Finding the share of Bi replaced by Sb at which NaBiSe2 (Fd-3m) reaches a target lattice parameter a

At which share of Bi replaced by Sb does the lattice parameter a of NaBiSe2 (Fd-3m) reach 12.0757 Å, within 0.0090 Å? This section answers the question with PBE calculations in GPAW. Calculations are available only at 0, 25, 50, 75 and 100 %.

The search starts at 75 %, where the result is 11.9355 Å.
The value falls short of the target, but one run alone does not reveal the direction to go. A second run at 50 % gives 11.9812 Å.
Since the last step did not go far enough, the setting is advanced to 0 %, which yields 12.0697 Å.
This lies within the tolerance, and the search ends after three runs.